# A target band gap among crystals of four elements

Which of 13 crystals of four elements reaches a band gap of 2.249 eV, within 0.100 eV? r2SCAN calculations in VASP test one candidate at a time.

Known mean atomic mass of the candidates:

```
candidate,mean atomic mass (u)
Al6Sb3As2P (Pm),59
HfTiCN (P4mm),63
MgPbSeS (P-6m2),86
Ba2Ti3PbO9 (P-3m1),51
BaHfFe2O6 (P4/mmm),52
MgSn2TeO6 (Fm-3m),49
NaZr2BiO6 (P4mm),51
Si5Ge4Sn3C4 (P3m1),52
Na2Bi2S3O (Imm2),72
Si2Ge2SnPb (Cm),88
Zr4HfNbN6 (Cm),60
La4SeS3O4 (Cm),66
ZrTi2GeO8 (I-42m),32
```

The choice is guided by earlier results for crystals of four elements: a higher mean atomic mass has mostly come with a smaller band gap. First candidate: MgSn2TeO6, with a band gap of 2.641 eV. To come down, the next choice is BaHfFe2O6, whose mean atomic mass of 52 u is higher. It gives 0.000 eV. To go up, the next choice is Ba2Ti3PbO9, whose mean atomic mass of 51 u is lower. It gives 2.193 eV. With this result the search has found its crystal, after three runs.